### Choosing the share of Al replaced by In for a target mean nearest-neighbour distance in Al2O3 (R-3c)

We want to know at what share of Al replaced by In the mean nearest-neighbour distance of Al2O3 (R-3c) comes to 1.8602 Å, give or take 0.0100 Å. To find out, we run PBEsol in the unnamed code. The settings we are able to run are 0, 25, 50, 75 and 100 %, and no others.

At 25 %, our first calculation gives 1.8976 Å.

We are above the target and do not yet know which way to go, so we also run at 75 %. That gives 1.9956 Å.

A straight line through the last two runs reaches the target at about 6 %. The nearest setting available is 0 %, which gives 1.8614 Å.

At 0 % the value is 1.8614 Å, which is close enough to 1.8602 Å. This took three runs.